At which biaxial strain in the (010) plane does the density of ZrTiPb2O6 (Pmm2) reach 7.34 g/cm³, within 0.02 g/cm³? I answer this question with calculations using PBE in Quantum ESPRESSO. Calculations are available only at the following settings: -2.4, -1.2, 0, +1.2 and +2.4 %.

I started the search at 0 %, where the value comes out as 7.52 g/cm³. The value so far is too high. Since stretching a crystal usually lowers its density, I move to +1.2 %, which gives 7.40 g/cm³. Since the last change brought the value closer but not close enough, I went further, to +2.4 %, where the result is 7.29 g/cm³. I have to conclude that none of the available settings is within the tolerance. The results for the neighbours +1.2 % and +2.4 % bracket the target of 7.34 g/cm³. Of these, +2.4 % comes closest, giving 7.29 g/cm³. A straight line through the two results would meet the target at roughly +1.9 %.

Every run mentioned above is listed in the next table, in the sequence in which I carried them out.

```
strain (%)  density (g/cm³)
0                      7.52
1.2                    7.40
2.4                    7.29
```